### Selecting one of the films that contain antimony by its ionisation energy

The problem is to find which of 10 films that contain antimony has an ionisation energy of 4.460 eV, within 0.030 eV. The ionisation energy is calculated with PBE in the unnamed code, for one candidate at a time. The table below lists the mean nearest-neighbour distance of the candidates, as obtained in earlier calculations.

| candidate | crystal structure | film | mean nearest-neighbour distance (Å) |
|---|---|---|---|
| BiSbSe3(100) | Pnma | 5.8 Å | 2.709 |
| Al3InSb2P2(010) | Cm | 10.6 Å | 2.467 |
| Ga6Sb3AsP2(10-10) | P31m | 6.2 Å | 2.454 |
| Al2Ga2Sb3As(11-20) | R3m | 6.5 Å | 2.606 |
| Ga2SbAs(11-20) | P3m1 | 6.3 Å | 2.522 |
| CdSb(010) | Pbca | 8.4 Å | 2.823 |
| In3Sb2As(010) | Imm2 | 13.8 Å | 2.743 |
| Y2Ni2BiSb(11-20) | R3m | 9.1 Å | 2.658 |
| Ga5Sb3P2(110) | – | 11 Å, P at the surface | 2.533 |
| Ga3SbAs2(11-20) | P3m1 | 8.4 Å | 2.506 |

Among films that contain antimony, a larger mean nearest-neighbour distance has mostly gone together with a lower ionisation energy in earlier results. We use this tendency to choose among the candidates.

For Ga5Sb3P2(110), the first candidate, the ionisation energy is found to be 4.745 eV. Since the value is too high, the next candidate should have a larger mean nearest-neighbour distance. We choose Al2Ga2Sb3As(11-20) (2.606 Å), which gives 4.851 eV. The rule of thumb fails for Al2Ga2Sb3As(11-20), whose result lies further from the target. Other factors besides the mean nearest-neighbour distance must play a part. We continue the search. Since the value is too high, the next candidate should have a larger mean nearest-neighbour distance. We choose BiSbSe3(100) (2.709 Å), which gives 5.410 eV. For BiSbSe3(100), the value moved away from the target rather than toward it. The mean nearest-neighbour distance is therefore not the only factor, and the search goes on. Since the value is too high, the next candidate should have a larger mean nearest-neighbour distance. We choose CdSb(010) (2.823 Å), which gives 4.450 eV. The value is within the tolerance of the target, and this crystal is the one sought.